### Tuning the density of states near the Fermi level of ZrTaNbN3 (Imm2) by biaxial strain in the (001) plane

The question is which biaxial strain in the (001) plane brings the density of states near the Fermi level of ZrTaNbN3 (Imm2) to 0.383 states/eV per atom, with a tolerance of 0.007 states/eV per atom. It is answered with r2SCAN calculations in VASP 6.6.1. No runs can be made at settings other than -1.2, 0, +1.2 and +2.4 %.

A first run at 0 % yields 0.327 states/eV per atom. The value is too low. A single run gives no direction, so a second run follows at -1.2 %, giving 0.305 states/eV per atom.

From a straight line through the two latest points, the target lies at about +3.1 %. At +2.4 %, the nearest setting, the result is 0.404 states/eV per atom. The linear estimate from the last two runs is about +1.6 %. The closest setting that can be run is +1.2 %, and it gives 0.369 states/eV per atom. The results for +1.2 % and +2.4 % enclose 0.383 states/eV per atom, yet both fall outside the tolerance, and these two settings are neighbours. The best available result is therefore 0.369 states/eV per atom, from +1.2 %. On a straight line between the two, the target is reached at about +1.7 %.